Finding the pressure that gives NbC (rock salt) a desired bulk modulus

The aim here is to find the pressure at which NbC (rock salt) has a bulk modulus of 353 GPa to within 2 GPa. We address this with PBEsol in Quantum ESPRESSO. Runs are available at 0, 2.5, 5 and 7.5 GPa and at no other settings.

The first run, at 0 GPa, gives 322 GPa. Because the first run was already at a limit of the range and came out too low, the remaining choices all fall on one side. 2.5 GPa was next in line and produced 332 GPa. Following a straight line through the two most recent runs, we expect the target around 7.8 GPa. At 7.5 GPa, the nearest available setting, we obtain 353 GPa. This is close enough to 353 GPa to satisfy the tolerance, and the search stops at this point.